I wanted to find the strain along [0001] under uniaxial stress at which Co2Pd (CdI2 type) has a uniaxial stress of −2.2 GPa (tolerance 0.5 GPa), so I ran LAMMPS 22 Jul 2025 with MEAM at several settings. The settings available to me are -1.5, -0.75, +0.75 and +1.5 %, and nothing in between.

At −1.5 %, the first result was −4.6 GPa. The value so far was too low. Since more stretching needs more tensile stress, I knew which side to go to, and the next run at +0.75 % gave 2.2 GPa. A straight line through the last two runs reaches the target at about −0.71 %. The nearest setting I could use was −0.75 %, and it gave −2.3 GPa. This meets the target of −2.2 GPa within the tolerance, and I ended the search after three runs.